Using PBEsol in the unnamed plane-wave code, we calculated the band gap for one candidate at a time in order to find which of 13 crystals that contain sulfur reaches 0.9 eV within 0.1 eV.

The table below gives the formation energy of every candidate as known from previous calculations.

| candidate | structure | formation energy (eV/atom) |
|---|---|---|
| Cu2HgSiTeSeS2 | Cm | -0.285 |
| K4Se5S | Cm | -0.786 |
| Al3InS6 | R3 | -0.967 |
| ZnAg2SnSe3S | Cm | -0.321 |
| In3Te2S | I4/mmm | -0.313 |
| Li2SO4 | P2_1/c | -1.987 |
| ZnGaCuS3 | Cm | -0.672 |
| Cu2SeS | P-6m2 | -0.088 |
| CsY2CuS4 | Cmcm | -1.717 |
| TiSiS4 | I4_1/amd | -0.861 |
| InCuSeS | C2 | -0.400 |
| Ca4ZrHf3S12 | Pm | -1.821 |
| Zn3Te2S | P3m1 | -0.478 |

Among crystals that contain sulfur, earlier results show that a higher formation energy generally goes with a smaller band gap. This trend guided the choice of candidates. The search started with Al3InS6, yielding 2.2 eV. The result lies above the target. The next candidate, Zn3Te2S, has a higher formation energy (-0.478 eV/atom) and gave 0.4 eV. A linear estimate based on the two latest results puts the target near a formation energy of -0.614 eV/atom. The nearest remaining candidate is ZnGaCuS3, with -0.672 eV/atom, which yielded 0.6 eV. A straight line through the last two results places the target at a formation energy of about -0.963 eV/atom. Of the remaining candidates, TiSiS4 (-0.861 eV/atom) comes closest, and it gave 0.8 eV. As the value lies within the tolerance, this is the crystal sought, found after four runs.